The task is to find, among 9 crystals of space group Imm2, one with a formation energy within 0.0700 eV/atom of -1.6625 eV/atom. Each candidate requires a separate PBEsol calculation in VASP 6.6.1.

The following table gives the known mean atomic mass of all candidates.

```
candidate   mean atomic mass (u)
In3SbN2                     82.4
MgZn2O3                     33.8
SiGeSn2Se8                  80.8
Zn4CuO5                     40.5
Nb2GeS                      72.6
TaSi2SnC2                   63.3
Pt7Si4                     134.4
ZrTiVN3                     38.7
Hf3TaWC5                    96.0
```

The choice is guided by earlier results for crystals of space group Imm2, in which a higher mean atomic mass was mostly accompanied by a higher formation energy.

Run 1: In3SbN2, 0.1379 eV/atom. Too high. Next: MgZn2O3, with a lower mean atomic mass (33.8 u). Result: -1.8899 eV/atom. From a straight line through the two latest results, the mean atomic mass sought is about 39.3 u, so ZrTiVN3, whose mean atomic mass of 38.7 u is nearest among those remaining, is calculated next. It gives -1.6321 eV/atom. The tolerance is met, and this crystal is the one looked for. The search took three runs.